# Finding the strain along [001] under uniaxial stress that gives SnO2 (rutile) a target minimum optical phonon frequency

Goal of this workflow: a minimum optical phonon frequency of 86.52 cm⁻¹ (within 1.00 cm⁻¹) for SnO2 (rutile), reached by adjusting the strain along [001] under uniaxial stress. Each run is an LDA calculation in CP2K. Calculations are possible at -3, -1.5, 0, +1.5 and +3 %, and at no other settings.

To begin, we calculate at +3 %. The result is 109.00 cm⁻¹.

With the first run at the end of the range already too high, every remaining candidate lies on one side. The workflow picks +1.5 % and obtains 102.07 cm⁻¹.

From the last two runs, a linear estimate lands at about −1.9 %. The closest setting we have is −1.5 %. There the value is 86.83 cm⁻¹.

Since the value is within the tolerance, the workflow stops at this point.